### Finding the share of Se replaced by S at which SnTeSe (single layer) reaches a wanted mean nearest-neighbour distance

We look for the share of Se replaced by S at which SnTeSe (single layer) has a mean nearest-neighbour distance of 2.73 Å (to within 0.01 Å), using PBE in GPAW. Runs can be performed at 0, 25, 50, 75 and 100 %, but not at any intermediate setting.

The first calculation, at 0 %, yields 2.82 Å. A value that is too high at an end setting leaves only one direction open. Moving that way, we try 50 % next and find 2.75 Å.

Drawing a straight line through the latest two points puts the target near 64 %. At 75 %, the closest setting, the result is 2.73 Å. The result falls within the tolerance, and no further runs are needed.